How the lattice parameter a of SnSb (P6/mmm) depends on pressure

The target is a lattice parameter a of 3.2707 Å for SnSb (P6/mmm), within 0.0050 Å. I varied the pressure and calculated each setting with PET-OMat-S in UPET. At the moment the only settings I can compute are 0, 1.5, 3 and 6 GPa.

Starting at 0 GPa, I got 3.2860 Å.

Right now the value is too high. Since pressure usually shortens the lattice parameters, I moved to 3 GPa. The value there is 3.2344 Å.

The linear estimate from the last two runs is about 0.9 GPa. I used 1.5 GPa, the closest setting, and got 3.2604 Å.

I ran out of settings to try. The target of 3.2707 Å is bracketed by 0 GPa and 1.5 GPa, which sit next to each other. Neither result is close enough. The best available is 1.5 GPa, at 3.2604 Å. Drawing a straight line between the two results, the target would fall at about 0.9 GPa.